The strain along [11-20] under uniaxial stress at which ZrTaTe4 (P-3m1) reaches a set volume per atom

The task is to find the strain along [11-20] under uniaxial stress at which the volume per atom of ZrTaTe4 (P-3m1) reaches 27.926 Å³, within 0.020 Å³. Calculations with rev-vdW-DF2 in VASP 6.6.1 answer this. Calculations are available only at -1.5, -0.75, 0, +0.75 and +1.5 %.

Run 1 is at +1.5 % and gives 28.267 Å³. A result that is too high calls for a change of setting. The change is chosen because stretching a crystal usually gives it more volume. 0 % is taken next. It yields 28.059 Å³. By a straight line through the last two results, the target lies at about -0.96 %. Of the available settings, -0.75 % is nearest. It yields 27.937 Å³. The tolerance is met. The search took three runs in total.

For reference, the following table gives every run in the order in which it was made.

```
strain (%)  volume per atom (Å³)
1.5                       28.267
0                         28.059
-0.75                     27.937
```